The question for Ti3Co2NiSi3 (Amm2) is which strain along [100] under uniaxial stress gives a density of states near the Fermi level of 0.830 states/eV per atom within 0.006 states/eV per atom. Runs with PBE in SIESTA 5.4.2 settle it. Before these calculations, all structures were relaxed with a different method, PBEsol. Only the settings -3, -1.5, 0, +1.5 and +3 % can be computed, and the search is restricted to them.

At 0 %, the first result is 0.738 states/eV per atom. This is too low, and one run does not show which way to go. A second run at -3 % gives 0.828 states/eV per atom. This is within the tolerance, so the search stops here.